Which of 10 crystals that contain lanthanum has a degree of spin polarisation near the Fermi level of 37.5 %, within 3.0 %? To answer this, PBE+U calculations in VASP were run for one candidate at a time. The crystal structures had been relaxed with PBE before these calculations.

Each candidate's mean atomic mass was available in advance and is tabulated here.

```
candidate	structure	mean atomic mass (u)
La2MgMoO6	R-3	49.4
La2AlFeS6	P4/mmm	55.3
La2VRuO6	P4/mmm	52.6
La2AlFeSe6	P4/mmm	83.4
La2VMnO6	P4/mmm	48.0
La2VCrO6	P4/mmm	47.7
La2MgCrO6	R-3	45.0
LaNi2BO6	R32	36.3
La2AlRuO6	P4/mmm	50.2
La2VFeO6	P4/mmm	48.1
```

The choice of candidates followed a trend seen in earlier results for crystals that contain lanthanum: where the mean atomic mass was higher, the degree of spin polarisation near the Fermi level was mostly lower. For LaNi2BO6, the first candidate, the result was 92.5 %. Since the value exceeded the target, La2VRuO6 was chosen for its higher mean atomic mass of 52.6 u. Its result was 68.2 %. Above target, so the search moved to a higher mean atomic mass: La2AlFeS6 (55.3 u) gave 34.9 %. The match was found here, after three runs.